# Searching crystals of space group R-3m for a chosen Fermi velocity

Among 11 crystals of space group R-3m, we look for one with a Fermi velocity of 6.1 ×10⁵ m/s, to within 0.3 ×10⁵ m/s. Each candidate is calculated in turn with PBE, using the unnamed plane-wave code. For each candidate the mean nearest-neighbour distance is known from earlier calculations, and the values are as follows.

<table>
<tr><th>candidate</th><th>mean nearest-neighbour distance (Å)</th></tr>
<tr><td>AlAgTe2</td><td>2.8889</td></tr>
<tr><td>CoPt</td><td>2.6599</td></tr>
<tr><td>GaSn</td><td>3.1727</td></tr>
<tr><td>AlCuTe2</td><td>2.8251</td></tr>
<tr><td>AlInTe2</td><td>2.9824</td></tr>
<tr><td>InPb</td><td>3.4726</td></tr>
<tr><td>Hg2AsBr</td><td>2.9065</td></tr>
<tr><td>PdPt</td><td>2.7895</td></tr>
<tr><td>AlAuTe2</td><td>2.8886</td></tr>
<tr><td>AlCoCu2</td><td>2.5768</td></tr>
<tr><td>ZrMoN2</td><td>2.2272</td></tr>
</table>

Among crystals of space group R-3m, a larger mean nearest-neighbour distance has mostly gone with a higher Fermi velocity in earlier results. We use this to decide which candidate to try.

1. The first candidate is PdPt, and its Fermi velocity comes out as 3.3 ×10⁵ m/s.
2. The value falls short, so we go to AlInTe2, whose mean nearest-neighbour distance of 2.9824 Å is larger. We obtain 6.9 ×10⁵ m/s.
3. If we draw a straight line through the last two results, the target falls at a mean nearest-neighbour distance of roughly 2.9395 Å. The closest candidate left is Hg2AsBr, at 2.9065 Å, which yields 6.1 ×10⁵ m/s.

So this is the crystal in question, and no further candidates need to be checked.